# Finding the pressure at which AlGa2AsP2 (P3m1) has a given mean nearest-neighbour distance

The task is to find the pressure at which AlGa2AsP2 (P3m1) has a mean nearest-neighbour distance of 2.3478 Å. A deviation of 0.0020 Å is allowed. Each run is a calculation with SCAN, done in GPAW. The allowed settings are 0, 2, 4 and 6 GPa. We cannot run a calculation at any other setting.

We start at 0 GPa. The result is 2.3796 Å.

The value so far is too high. We know that pressure usually brings the atoms closer together. So the next setting is 2 GPa, on the side this points to. It gives 2.3626 Å.

A straight line through the last two runs reaches the target at about 3.7 GPa. The nearest setting available is 4 GPa. It gives 2.3471 Å.

The run at 4 GPa gives 2.3471 Å, within the tolerance. The answer is 4 GPa, found after three runs.

Here are the runs from this exercise, listed in the order they were made.

\begin{tabular}{lr}
\hline
pressure (GPa) & mean nearest-neighbour distance (Å) \\
\hline
0 & 2.3796 \\
2 & 2.3626 \\
4 & 2.3471 \\
\hline
\end{tabular}